The task: find which of 10 crystals of space group P3m1 reaches a volume per atom of 25.23 Å³, within 0.50 Å³, calculating one candidate at a time with PBEsol in Quantum ESPRESSO.

For all candidates the mean atomic mass is known beforehand:

```
candidate,mean atomic mass (u)
SiPb3,162.42
YAl2N3,30.82
AlIn5PN5,58.51
SiGePb2O8,53.59
Mg5HgTe3S3,66.76
GeSn,95.67
HfSnPbC,129.10
La3YO6,60.16
AlGaIn4As6,83.79
GaInAs2,83.60
```

Earlier results for crystals of space group P3m1 show that those with a higher mean atomic mass mostly have a larger volume per atom. This guides the choice.

The first candidate is AlIn5PN5, with a volume per atom of 15.90 Å³.

That is too low, so a crystal with a higher mean atomic mass comes next: GeSn, with 95.67 u. It gives 28.62 Å³.

Linear estimate from the last two results: a mean atomic mass of about 85.77 u. Next is AlGaIn4As6, nearest at 83.79 u, giving 26.36 Å³.

Through the last two results, a straight line meets the target near a mean atomic mass of 77.85 u. GaInAs2, with 83.60 u, is closest of those left and gives 25.45 Å³.

This is the crystal that was looked for, and the search ends.